Calculations with SevenNet-l3i5 in SevenNet serve to find the pressure that brings the lattice parameter c of TiSi2 (Fddd) to 8.5146 Å, to within 0.0060 Å. Calculations are available only at 0, 3, 6 and 9 GPa, so the answer must be chosen from these settings.

The first run, at 0 GPa, gives 8.5644 Å.

The value so far is too high. Since pressure usually shortens the lattice parameters, the next run uses 6 GPa, which gives 8.4986 Å.

The runs at 0 GPa and 6 GPa fall on either side of the target. A run at 3 GPa, lying between the two, gives 8.5294 Å.

With 8.5146 Å lying between the results for the adjacent settings 3 GPa and 6 GPa, and neither result within the tolerance, no setting qualifies. The result for 3 GPa, 8.5294 Å, is the closest. Linear interpolation suggests about 4.4 GPa as the setting that would reach the target.

A complete list of the runs, in the order they were made, appears in the table below.

```
pressure (GPa)	c (Å)
0	8.5644
6	8.4986
3	8.5294
```